At which biaxial strain in the (0001) plane does the density of AlGaIn2O6 (R3) reach 6.59 g/cm³, within 0.01 g/cm³? I answer this with PBE calculations in VASP 6.6.1. I can only run the calculations at -3, -2, -1 and 0 %, so the answer must be picked from these settings.

I start at 0 % and get 6.35 g/cm³. The value so far is too low. Since stretching a crystal usually lowers its density, I know which side to search on, and I try -2 % next. It gives 6.51 g/cm³. A straight line through the last two runs reaches the target at about -3.0 %. The nearest setting available is -3 %, and it gives 6.60 g/cm³. The result lies within the tolerance, so I am done after three runs.